Search among crystals of space group P-3m1 for a target effective electron mass

This search looks among 8 crystals of space group P-3m1 for an effective electron mass of 0.53 mₑ, within 0.02 mₑ, calculating one candidate at a time with PBEsol in Quantum ESPRESSO 7.5.

For the candidates, earlier calculations provide the band gap listed here.

```
candidate  band gap (eV)
K3NaTe2O8            2.5
LiSbTe2              0.5
Rb2PtC2              1.0
Hf2CN4               2.5
Cs2PtC2              1.1
Na2PdC2              0.7
K2PtC2               0.9
SrAg2Se2             0.4
```

Among crystals of space group P-3m1, a larger band gap has mostly gone with a larger effective electron mass in earlier results. The search uses this as a guide.

Rb2PtC2 is the first candidate. Its effective electron mass is 0.27 mₑ. Cs2PtC2 follows, as its band gap of 1.1 eV is larger and the last result was too low. The result is 0.32 mₑ. Since the result is too low, K3NaTe2O8 is chosen for its larger band gap (2.5 eV). It gives 0.54 mₑ. With the target of 0.53 mₑ met within the tolerance, this crystal is the one that was looked for.